Our aim was to find a candidate among 13 crystals of space group P3m1 with a maximum zone-centre phonon frequency without LO shift within 20.0 cm⁻¹ of 272.3 cm⁻¹. The calculations were done one crystal at a time in SIESTA with vdW-DF-C09. Here are the volumes per atom of all the candidates, as found in earlier calculations.

```
candidate   volume per atom (Å³)
MgCdSe2                     27.6
Ge3C                        17.6
InBSbN                      17.5
MgGeN2                      12.3
GaBP2                       16.0
InBN2                       10.6
Zn2TeSe                     25.3
AlGa2SbAs2                  25.5
Si3Sn                       23.8
BSbP2                       17.9
PtSnSeS3                    21.2
GaInN2                      13.8
Zn2CuO3                     11.6
```

For crystals of space group P3m1, a larger volume per atom usually goes along with a lower maximum zone-centre phonon frequency without LO shift, based on earlier results. This helped us choose the next candidate. The first candidate is AlGa2SbAs2, and its maximum zone-centre phonon frequency without LO shift comes out as 364.1 cm⁻¹. The value is above the target, so we picked MgCdSe2, which has a larger volume per atom (27.6 Å³). Its result is 285.1 cm⁻¹. That is close enough, so this is the one.